Which pressure brings the volume per atom of Sc3GaO6 (R3) to 10.7 Å³, within 0.1 Å³? r2SCAN+D3(BJ)-ATM calculations in the unnamed code are made at several settings to find out. The available settings are limited to 0, 5, 10 and 20 GPa.

At 5 GPa, the first result is 11.5 Å³.

It is known that pressure lowers the volume per atom. The value so far being too high, 10 GPa was chosen next and gave 11.2 Å³.

By a straight line through the two latest values, the target lies at about 18.3 GPa. At 20 GPa, the nearest setting, the result is 10.7 Å³.

This lies within the tolerance of the target, so the search ends.